Among 12 crystals of space group R3m, which has a minimum optical phonon frequency of 97.3 cm⁻¹, within 1.0 cm⁻¹? To find out, we calculated the minimum optical phonon frequency of one candidate at a time with Stillinger-Weber in LAMMPS 22 Jul 2025. Earlier calculations give the volume per atom of every candidate. These values are collected in the table below.

\begin{tabular}{lr}
\hline
candidate & volume per atom (Å³) \\
\hline
Hg2SeS & 26.57 \\
Zn5Hg2SeS6 & 21.59 \\
CdHg4Te5 & 33.75 \\
Zn3Cd2Te4Se & 29.29 \\
Zn4CdSe3S2 & 22.62 \\
Zn2SeS & 21.43 \\
Cd5Se4S & 27.09 \\
Hg5TeSeS3 & 27.17 \\
Hg5TeSe2S2 & 27.81 \\
Zn4Te3Se & 26.93 \\
Hg5Te4S & 31.74 \\
Zn2Hg3Te4Se & 30.15 \\
\hline
\end{tabular}

For crystals of space group R3m, earlier results indicate that the minimum optical phonon frequency is mostly lower where the volume per atom is larger. The choice of candidates follows this trend.

1. Starting with Zn4Te3Se, we obtain a minimum optical phonon frequency of 44.7 cm⁻¹.
2. The result falls short of the target, which points to a crystal with a smaller volume per atom. For Zn2SeS, with 21.43 Å³, the value is 98.0 cm⁻¹.

With this result, the crystal is identified after two runs.